**Selecting a crystal by its minimum optical phonon frequency from among crystals that contain copper**

The task is to find, among 12 crystals that contain copper, a crystal with a minimum optical phonon frequency of 88.14 cm⁻¹, within 2.00 cm⁻¹. Candidates are calculated one after another with PET-OMAD-S in UPET 0.3.1.

For each candidate, the bulk modulus has already been calculated. These values are collected in the following table.

```
candidate  structure  bulk modulus (GPa)
Al2Cu           Cmcm               97.48
SrCu2SiS4      I-42m               62.15
Cu3PtSn4        P2/m               95.32
In4Cu3Au        P2/m               80.42
CdCuS2          C2/m               57.43
Cu4TeSeS2        R3m               80.08
AlGaCu          Pmmm               87.58
CuAu2Sn3       P-3m1               85.22
AlCuAg          P3m1              110.61
Al6CuAg       P4/mmm               88.42
Al2CuPt        P-6m2              124.90
ScCuTe2         R-3m               65.42
```

For crystals that contain copper, earlier results indicate that a higher bulk modulus mostly goes with a higher minimum optical phonon frequency, and the choice of candidates is guided by this.

The search opens with CuAu2Sn3. Its minimum optical phonon frequency is 32.79 cm⁻¹. The value is below the target, which points to a higher bulk modulus. Accordingly, Al2CuPt (bulk modulus 124.90 GPa) is calculated and gives 87.09 cm⁻¹. With this value the target of 88.14 cm⁻¹ is met within the tolerance, and this crystal is taken as the one sought.